The question is at which share of As replaced by P the Debye temperature of GaAlAs2 (P-4m2) reaches 381.45 K, within 6.00 K. Calculations with GFN1-xTB in tblite 0.8.0 are used to answer it. Runs can be carried out at 0, 25, 50, 75 and 100 %, and at no other setting.

The search begins at 25 %, which yields 324.12 K. The result lies below the target. A single run gives no direction, so the next run is at 0 %. This yields 298.31 K.

A linear estimate based on the two most recent runs gives about 81 %. The nearest setting available is 75 %, and the result there is 378.66 K. With this value the target is reached within the tolerance. The search is complete.